Of 8 crystals that contain lead, one was sought with an effective hole mass of 1.2 mₑ, within 0.1 mₑ. The effective hole mass was calculated candidate by candidate, using LAK in VASP 6.6.1. The band gap of each candidate was already known from earlier calculations:

```
candidate             band gap (eV)
WPbO4 (I4_1/a)                 3.76
PbBr2 (P4_2/mnm)               3.15
ZrHfPb2O6 (I4mm)               2.85
Ti2SnPbO6 (P4mm)               1.28
SnPbB2O6 (R-3)                 4.27
TaAlPb2O6 (P4/mmm)             2.16
Ca2ZrPbO6 (Fm-3m)              3.25
Hf2TiSnPb4O12 (I4mm)           3.04
```

Earlier results for crystals that contain lead showed that those with a larger band gap mostly had a larger effective hole mass. This guided the choice of candidates.

The search began with TaAlPb2O6. Result: 0.6 mₑ. To bring the value up toward the target, a larger band gap was tried: Ca2ZrPbO6, at 3.25 eV, which gave 1.4 mₑ. From a straight line through the last two points, the target lay at a band gap of about 2.98 eV. Hf2TiSnPb4O12, at 3.04 eV, was the closest match left, and it gave 0.7 mₑ. The last two results, joined by a straight line, placed the target near a band gap of 3.19 eV. The nearest candidate left, PbBr2 at 3.15 eV, was run next and gave 1.3 mₑ. Its result lay within the tolerance, so this was the crystal looked for. The search ended after four runs.